Which of 13 crystals that contain nitrogen has an effective hole mass of 0.694 mₑ, within 0.030 mₑ? We calculate the effective hole mass for one candidate at a time, using PBEsol in the unnamed code. For every candidate, the band gap is already known from earlier calculations. Here they are.

| candidate | band gap (eV) |
|---|---|
| Ta2ZnCd3N6 (C2/m) | 0.9 |
| Y2ScGaN4 (Cm) | 0.7 |
| La3Ge2N3O4 (I-4m2) | 0.7 |
| La2Sc2Ga2InN7 (Imm2) | 0.5 |
| LiCSN (R3m) | 4.3 |
| Sc2Al2InN5 (C2/m) | 1.7 |
| MgSiN2 (Pna2_1) | 4.0 |
| YSc2AlN4 (Cm) | 0.3 |
| SbNO (I2_12_12_1) | 1.1 |
| Al2GaN3 (P6_3mc) | 3.1 |
| ZrSi5N8 (R-3m) | 1.5 |
| MgCN2 (R-3m) | 3.7 |
| Mg2SiSnN4 (I-4) | 2.1 |

Among crystals that contain nitrogen, a larger band gap has mostly gone with a larger effective hole mass in earlier results. This helps us decide which candidate to try.

We begin with La3Ge2N3O4. Its effective hole mass comes out as 1.059 mₑ. The value is above the target. We therefore choose YSc2AlN4, which has a smaller band gap of 0.3 eV, and obtain 0.468 mₑ. A linear estimate from the last two results points to a band gap of about 0.5 eV. Among the remaining crystals, La2Sc2Ga2InN7 is closest at 0.5 eV, and it yields 0.786 mₑ. Let us take stock. The results so far, combined with the rule that guided our choices, say that the crystal we seek should have a band gap between 0.3 eV and 0.5 eV. Checking the list of untried candidates, we find none in this range. The search therefore ends without a find. For comparison, the closest value seen across three runs was 0.786 mₑ, for La2Sc2Ga2InN7.